Using PBEsol in VASP, we look for the biaxial strain in the (001) plane at which Ge2TeS (Pm) has a density of 5.37 g/cm³, give or take 0.01 g/cm³. The available settings are -1, 0, +1 and +2 %. Calculations at any other setting cannot be requested.

At 0 %, the first calculation gives 5.27 g/cm³.

The next run uses -1 %. It was chosen because the value so far is too low and because stretching a crystal usually lowers its density. The result is 5.37 g/cm³. This meets the target within the tolerance, and the search is complete after two runs.